**Which of the crystals of three elements has the wanted band gap**

The band gap is to be 1.53 eV, within 0.06 eV, for one of 14 crystals of three elements. Candidates are calculated singly with PBE+rVV10L, using VASP 6.6.1. The crystal structures had previously been relaxed with rVV10.

The candidates are listed below with their mean atomic mass, which is known beforehand.

```
candidate         mean atomic mass (u)
Mn2SeS (P4mm)                       55
GeSnSe2 (Pmc2_1)                    87
CuSnO2 (Cm)                         54
MgSnO2 (P4mm)                       44
Ge3Sn5O8 (Cm)                       59
ReAsBr (P-6m2)                     114
CdSnO2 (P4mm)                       66
PtSn3S8 (P-3m1)                     67
GeSnO2 (P4mm)                       56
ZnSn3O4 (P4mm)                      61
ZnSnO2 (P4mm)                       54
VSnSe4 (P2/m)                       81
Ge2SeS (Pmc2_1)                     64
PtSn3Te8 (P-3m1)                   131
```

Earlier results suggest that, for crystals of three elements, a higher mean atomic mass usually comes with a smaller band gap, so we choose accordingly.

We begin with ReAsBr, which gives 0.00 eV. Too low, so CuSnO2 is tried next, with its lower mean atomic mass of 54 u. Result: 0.00 eV. Too low. We therefore take MgSnO2, whose mean atomic mass is lower (44 u), and obtain 1.55 eV. This is the crystal we were looking for, so the search ends here.